### Looking through crystals that contain copper for the right maximum zone-centre phonon frequency without LO shift

We had 11 crystals that contain copper and wanted one with a maximum zone-centre phonon frequency without LO shift of 282.1 cm⁻¹, give or take 9.0 cm⁻¹. Each candidate took its own PET-OMAD-S calculation in UPET 0.3.1, one after the other.

For every candidate the mean atomic mass was on hand from the start, listed in the table below.

| candidate | mean atomic mass (u) |
|---|---|
| CuAu2PS4 (I-4) | 77.1 |
| SrCuPdGe2 (I-4m2) | 80.6 |
| TiNbCu4 (Amm2) | 65.8 |
| La2Cu2SnPb (P-6m2) | 121.8 |
| Cu2HgSiTe4 (I-42m) | 108.3 |
| Cu6SnSb (Pmm2) | 77.7 |
| CuRh2N2Cl2 (R3m) | 52.6 |
| Mg4CuAs3 (P-6m2) | 48.2 |
| InCuSe2 (I-42d) | 84.1 |
| CuSn4As3 (P-6m2) | 95.4 |
| Cu3Au (Cu3Au type) | 96.9 |

Earlier work on crystals that contain copper had shown that a higher mean atomic mass mostly meant a lower maximum zone-centre phonon frequency without LO shift, so we chose accordingly.

1. The search began with CuRh2N2Cl2, at 688.1 cm⁻¹.
2. Since the result was above the target, we moved to a higher mean atomic mass and took Cu2HgSiTe4 (108.3 u), which gave 344.1 cm⁻¹.
3. The linear estimate from the last two results gave a mean atomic mass of about 118.3 u for the target. Nearest among the rest was La2Cu2SnPb, at 121.8 u, with a result of 167.2 cm⁻¹.

The search came up empty. What we had computed, together with the rule behind the search, put the wanted mean atomic mass between 108.3 u and 121.8 u. When we went through the candidates not yet tried, none of them had a mean atomic mass in that interval. Our closest result was 344.1 cm⁻¹, for Cu2HgSiTe4.